**Screening crystals of three elements for a target effective hole mass**

Calculations with SIESTA 5.4.2 at the LDA level were carried out candidate by candidate to find which of 11 crystals of three elements has an effective hole mass of 1.010 mₑ within 0.030 mₑ. All calculations were carried out on structures that had been relaxed beforehand using r2SCAN+D3(BJ).

The band gap of each candidate is known from earlier calculations and is listed in the following table.

```
candidate  structure  band gap (eV)
W3MoS8          Imm2           0.90
ZnSn3O4         I4mm           1.21
Sb4Se3S3      Pmn2_1           0.88
In6Se5S           Cm           0.31
Mo4Se7S           Pm           0.78
MgSn5O6           Cm           0.72
Ga2InSe3          Cm           0.48
Ga3InSe4          Cm           0.55
W4Se5S3         P3m1           0.66
ZrHf4Se10       C2/m           0.40
Zr2HfS6        P-31m           0.76
```

For crystals of three elements, earlier results indicate that the effective hole mass is mostly larger where the band gap is larger. We use this to guide the choice. The first candidate is Ga3InSe4, with a calculated effective hole mass of 0.173 mₑ. Since the result falls short of the target, we moved to a larger band gap and calculated ZnSn3O4 (1.21 eV), obtaining 1.022 mₑ. This matches the target of 1.010 mₑ within the tolerance, so this crystal is the one in question.